### Selecting from crystals that contain lithium by minimum direct gap

Using PBEsol in Quantum ESPRESSO 7.5, candidates from 15 crystals that contain lithium are calculated one after another to find a minimum direct gap of 3.3 eV, within 0.2 eV. The table below lists the mean atomic mass, already known, for each candidate.

| candidate | mean atomic mass (u) |
|---|---|
| Li2WSnO6 (P4/m) | 41.24 |
| KLiTa2O6 (Pmm2) | 50.39 |
| NaLiB2F8 (Amm2) | 16.96 |
| Li2SO4 (Cmcm) | 15.71 |
| LiNbO3 (P6_3) | 29.57 |
| Li2ZrF6 (P-31m) | 24.34 |
| Li2TiN2 (P-3m1) | 17.95 |
| Li2SnN2 (P-3m1) | 32.12 |
| LiMgAlF6 (P312) | 19.14 |
| Cs4NaLiSb2Cl12 (I4/mmm) | 61.52 |
| K5LiSe3 (P-62m) | 48.82 |
| LiC (I4_1/acd) | 9.48 |
| LiAg2BrCl2 (P3m1) | 62.25 |
| Ba2LiReO6 (Fm-3m) | 56.38 |
| Li2H2SeO5 (P2_1) | 17.49 |

Guiding the choice is a trend seen in earlier results for crystals that contain lithium, where a higher mean atomic mass mostly goes with a smaller minimum direct gap.

For NaLiB2F8, the first candidate, the minimum direct gap comes out as 8.4 eV. This is too high, so a crystal with a higher mean atomic mass is next: Ba2LiReO6, with 56.38 u. It gives 2.0 eV. According to a straight line through the last two points, a mean atomic mass of about 48.37 u should meet the target. The closest remaining choice, K5LiSe3 at 48.82 u, gives 1.4 eV. The result for K5LiSe3 moved away from the target, against the rule of thumb, so the mean atomic mass is not all that counts. The search continues. With the result too low, Li2SnN2 is chosen for its lower mean atomic mass of 32.12 u. It yields 2.3 eV. Since the result is below the target, the next candidate has a lower mean atomic mass. The choice is Li2ZrF6 (24.34 u), which gives 6.9 eV. A straight line through the last two results puts the target at a mean atomic mass of about 30.43 u. Of those left, LiNbO3 comes nearest (29.57 u), and it gives 3.3 eV. With this result, the crystal sought has been found.